Which of 10 crystals that contain sulfur has a minimum optical phonon frequency of 23 cm⁻¹, within 4 cm⁻¹? The minimum optical phonon frequency is calculated for one candidate at a time with PET-OMAD-S in UPET.

The table below lists the bulk modulus of each candidate, taken from previous calculations.

| candidate | bulk modulus (GPa) |
|---|---|
| Ba3Zr2Te3S4 (I4mm) | 37.9 |
| CuAgHgPbS4 (I-4) | 60.3 |
| PdPtS2 (Pmm2) | 115.8 |
| MgHgS2 (P3m1) | 56.9 |
| ScNbCS (R3m) | 157.5 |
| Hg3SeS2 (Imm2) | 55.0 |
| HfS2 (P2_1/c) | 68.0 |
| In3SbS3 (R3c) | 45.1 |
| HfSnS4 (P2_1) | 78.5 |
| ScCuS2 (P3m1) | 92.0 |

Previous calculations on crystals that contain sulfur show that a higher minimum optical phonon frequency is mostly found together with a higher bulk modulus. The next candidate is chosen with this in mind.

The first candidate is CuAgHgPbS4, with a minimum optical phonon frequency of 36 cm⁻¹. The last value being too high, Hg3SeS2 follows, with a lower bulk modulus of 55.0 GPa. It returns 21 cm⁻¹. With this result inside the tolerance, the crystal is identified and the search stops.